Tuning the maximum zone-centre phonon frequency without LO shift of NbRh3 (Cu3Au type) by biaxial strain in the (111) plane

At which biaxial strain in the (111) plane does the maximum zone-centre phonon frequency without LO shift of NbRh3 (Cu3Au type) equal 239 cm⁻¹, within 3 cm⁻¹? The question is answered by PBEsol calculations in the unnamed plane-wave code. Calculations can be carried out only at the following settings: -3, -2, -1 and 0 %.

A first calculation at -2 % gives a value of 257 cm⁻¹.

The value lies above the target. To establish the direction, a second run is made at -1 %, with the result 239 cm⁻¹. As this is within the tolerance of the target value, no further runs were made. The search required two runs.